Here the search is over 16 films that contain gallium for a band gap of 1.03 eV, allowing 0.07 eV. The calculations are done one at a time with PBE in GPAW.

From earlier calculations, the mean nearest-neighbour distance of each candidate is already known:

| candidate | crystal structure | film | mean nearest-neighbour distance (Å) |
|---|---|---|---|
| Ga3SbAs2(100) | I-4m2 | 8.4 Å | 2.52 |
| MnGa(110) | P4/mmm | 15.3 Å | 2.63 |
| AlGa3Au4(001) | – | 13 Å, Al at the surface | 2.63 |
| AlGa3SbAs3(11-20) | P3m1 | 4.1 Å | 2.46 |
| Li3Ga2(0001) | R-3m | 4.6 Å | 2.63 |
| Al2Ga(001) | I4/mmm | 5.9 Å | 2.92 |
| GaInTeSe(100) | C2 | 12.7 Å | 2.68 |
| AlGa3Bi2As2(010) | Cm | 8.6 Å | 2.56 |
| Ga2InSbAs2(11-20) | P3m1 | 6.4 Å | 2.55 |
| LiGaAsI(11-20) | R3m | 6.2 Å | 2.56 |
| CaGa2GeTe(11-20) | P6_3mc | 6.4 Å | 2.67 |
| Al3Ga3Bi2SbAs3(010) | Cm | 6.4 Å | 2.55 |
| Ti2GaSi(010) | – | 10 Å, Ga at the surface | 2.56 |
| GaCo2Sn(110) | P4/mmm | 8.6 Å | 2.52 |
| Ga2S3(010) | Cc | 13.1 Å | 2.27 |
| GaInS3(11-20) | R3c | 9.7 Å | 2.35 |

Earlier results show that, for films that contain gallium, those with a larger mean nearest-neighbour distance mostly have a smaller band gap. The choice of candidates follows this.

First up is Ga2InSbAs2(11-20), and its band gap is 0.34 eV. That falls short, so the next candidate is GaInS3(11-20), with a smaller mean nearest-neighbour distance of 2.35 Å. Its result is 1.00 eV. So this is the one, and the search ends after two runs.